Among 10 crystals of space group Pm that contain sulfur, we want one with a formation energy of −1.06 eV/atom, accepting a deviation of up to 0.03 eV/atom. The candidates are run one by one with PBE+D3(BJ) in VASP. The table below lists the volume per atom of each candidate, taken from earlier calculations.

```
candidate       volume per atom (Å³)
Nb2Mo2Te3Se2S3                 20.98
Bi4Sb4TeSe5S6                  26.32
Zr3HfSe6S2                     23.73
TiSnTe2S2                      25.23
Hf4Te2Se5S                     25.03
Bi4Sb4Te6Se5S                  29.53
Hf2Sn2Te3Se2S3                 26.64
TaPt3Se6S2                     20.26
Bi2Sb2Se3S3                    25.86
Ti2V2SeS7                      17.73
```

Earlier results for crystals of space group Pm that contain sulfur show that those with a larger volume per atom mostly have a higher formation energy. We use this to guide the choice of candidates.

A first run for Nb2Mo2Te3Se2S3 yields −0.74 eV/atom.

Too high. We therefore moved to a smaller volume per atom and took Ti2V2SeS7, with 17.73 Å³. It yields −1.07 eV/atom.

This is within the tolerance, so this crystal is the one sought.